Here the question is which of 12 crystals that contain gallium reaches a formation energy of -0.74 eV/atom, give or take 0.07 eV/atom. The formation energy is computed for one candidate at a time, with PBEsol in VASP 6.6.1.

The following table lists the candidates together with their known mean atomic mass.

| candidate | mean atomic mass (u) |
|---|---|
| Y3Ga2Ir2Sb2 (C2/m) | 114.90 |
| Sc2Al2GaSb5 (Imm2) | 82.24 |
| Ga2BiAs (R3m) | 105.84 |
| Al3GaIn2N6 (P3m1) | 38.70 |
| Al2GaB2P5 (R3m) | 30.02 |
| Ga4Ni (I4/mmm) | 67.52 |
| Ga3SbAs3P (Pm) | 73.33 |
| Ga2In5As6P (R3m) | 85.29 |
| Al2GaAg3O6 (C2/m) | 45.27 |
| TiAl2GaO6 (R3) | 26.75 |
| AlGa7Sb4As4 (P3m1) | 81.36 |
| Ga5InP6 (Pmm2) | 54.11 |

Among crystals that contain gallium, a higher mean atomic mass has mostly gone with a higher formation energy in earlier results. This guides which candidate to try next.

AlGa7Sb4As4 is the first candidate. Its result is -0.17 eV/atom.

The result is too high. Going to a lower mean atomic mass leads us to Ga4Ni (mean atomic mass 67.52 u), with a result of -0.18 eV/atom.

The value is too high. Ga5InP6, whose mean atomic mass is lower at 54.11 u, comes next and gives -0.36 eV/atom.

The result lies above the target, so we pick Al3GaIn2N6, whose mean atomic mass of 38.70 u is lower. Its result is -0.78 eV/atom.

This crystal therefore meets the target of -0.74 eV/atom, and the search is complete.